To find the share of P replaced by N that brings the lattice parameter c of Al2AsP (P3m1) to 6.2263 Å (within 0.0200 Å), I ran a series of MACE-MPA-0 calculations in MACE. I can only run the calculations at 0, 33.3, 66.7 and 100 %, so the answer has to come from one of those settings.

My first run was at 0 %, which gives 6.5066 Å. With the first run placed at one end of the range of settings and its result too high, all remaining candidates lie on a single side. Among them, 66.7 % comes next, and it gives 6.2305 Å. That is within the tolerance, so I stopped there.